**Finding the shear strain between [110] and [001] at which C (diamond) reaches a target minimum direct gap**

The question: at which shear strain between [110] and [001] does the minimum direct gap of C (diamond) reach 4.837 eV, within 0.040 eV? We answer it with vdW-DF-cx calculations in VASP. Runs are possible only at 0, +1.5, +3 and +4.5 %.

First run: 0 %. Result: 5.585 eV. The first run used the setting at one end of the range, and its value came out too high. Only settings on one side remain, so +3 % is next. It gives 5.100 eV. The last two runs define a straight line. It meets the target at roughly +4.6 %. At +4.5 %, the nearest setting, we get 4.841 eV. The tolerance is met, and no further run is needed.